Using PBEsol in VASP, we determine the pressure at which Zn3Pt3Si2 (Pmmm) attains a lattice parameter b of 3.9634 Å, to within 0.0030 Å. We compute this quantity only at 0, 4, 8 and 12 GPa.

The first run, at 0 GPa, gives 3.9888 Å. So far the value is too high. The known trend that pressure usually shortens the lattice parameters points toward 8 GPa, and the run there produces 3.9417 Å. A linear estimate from the last two runs puts the target near 4.3 GPa, so we run at 4 GPa, the closest available setting, and obtain 3.9651 Å. This run satisfies the tolerance and completes the search.